Here, RPBE calculations in SIESTA 5.4.2 locate the biaxial strain in the (001) plane that gives TaWMo2 (P2/m) a density of 13.984 g/cm³ to within 0.030 g/cm³. Only the settings -2, -1, 0, +1 and +2 % are available for this search.

Starting at +1 %, the calculation gives 13.703 g/cm³.

The value so far is too low. Since stretching a crystal usually lowers its density, the search moves to −1 %, which gives 13.995 g/cm³.

This meets the target of 13.984 g/cm³ within the tolerance, so no further run follows.